Finding the biaxial strain in the (010) plane at which Zr3TiN2 (Pm) has the strain normal to the plane we want

Which biaxial strain in the (010) plane brings the strain normal to the plane of Zr3TiN2 (Pm) to 1.501 %? We accept anything within 0.100 %. To find out, we run PBEsol in VASP 6.6.1. There are runs at -2.4, -1.2, +1.2 and +2.4 %. Those are the only settings we can use.

We start at +1.2 %. The result is -0.639 %.

Right now we are too low. From physics, a crystal that is stretched in a plane usually gets thinner across it. So the next run should use -1.2 %. That run gives 0.689 %.

A linear estimate from the last two points puts the target near -2.7 %. We run at -2.4 %, the closest available setting. That gives 1.482 %.

That is close enough to the target. The search took three runs.